We are looking for a crystal with an ionisation energy of 11.73 eV, give or take 0.20 eV, among 12 films with (001) faces. Each candidate is calculated in turn with HSE06, using VASP. These runs used structures relaxed previously with PBEsol. Values of band gap already calculated for the candidates:

| candidate | crystal structure | film | band gap (eV) |
|---|---|---|---|
| SrCa2O3(001) | – | 14 Å, Sr at the surface | 2.821 |
| ScAlInN3(001) | – | 10 Å, Al at the surface | 0.975 |
| NaAsF6(001) | Fm-3m | 8.1 Å | 7.719 |
| Ge2SnO6(001) | C2/c | 8.0 Å | 2.593 |
| Ca2MgO3(001) | – | 14 Å, Mg at the surface | 4.372 |
| ZrGeO4(001) | I4_1/a | 5.3 Å | 5.389 |
| CO2(001) | P4_12_12 | 5.6 Å | 7.512 |
| NaTaO3(001) | Pnma | 5.5 Å | 5.005 |
| CaO(001) | – | 14 Å, Ca at the surface | 3.971 |
| PbTe(001) | rock salt | 9.7 Å | 1.194 |
| TiSiO4(001) | P2_1 | 4.8 Å | 2.208 |
| SiGeO4(001) | P-42_1m | 5.6 Å | 4.730 |

Earlier results for films with (001) faces show that those with a larger band gap mostly have a higher ionisation energy, which guides the choice here. First up is CO2(001), which gives 10.48 eV. As the result is below the target, the next candidate should have a larger band gap. NaAsF6(001), at 7.719 eV, comes out at 11.71 eV. This crystal meets the target of 11.73 eV, so no further candidates need checking.